For GePb3C2 (P3m1), the pressure is varied until the volume per atom comes within 0.080 Å³ of 22.611 Å³, with each setting calculated in MACE 0.3.16 at the MACE-MPA-0 level. Runs are possible at the following settings only: 0, 1, 2 and 3 GPa.

The search is started at 0 GPa, where 22.773 Å³ is found. So far the result is too high. It is known that pressure lowers the volume per atom. The search is therefore moved to 1 GPa, and 22.376 Å³ is obtained. No setting meets the tolerance. The target of 22.611 Å³ lies between the results for the neighbouring settings 0 GPa and 1 GPa, but neither result is close enough. The closest is 0 GPa, with 22.773 Å³. A straight line between the two results reaches the target at about 0.4 GPa.